### Finding the pressure that gives WO3 (ReO3 type) a chosen band gap

For WO3 (ReO3 type), a band gap of 2.248 eV is targeted, with a tolerance of 0.008 eV. The pressure is varied, and each setting is calculated with GLLB-SC in GPAW 26.7.0. The structures were not relaxed at the level used here. They were relaxed beforehand with HSE06. The available runs cover the settings 0, 5, 10 and 20 GPa. No other setting can be run.

A first calculation is made at 0 GPa. It yields 2.171 eV. The first run was made at an extreme setting. Its result was too low. This left only the settings on one side as candidates. The next choice was 5 GPa, which gave 2.207 eV.

A linear estimate from the last two results points to about 10.7 GPa. The run at 10 GPa, the closest available setting, gives 2.252 eV. The target was 2.248 eV, and this result lies within the tolerance. The search therefore ends.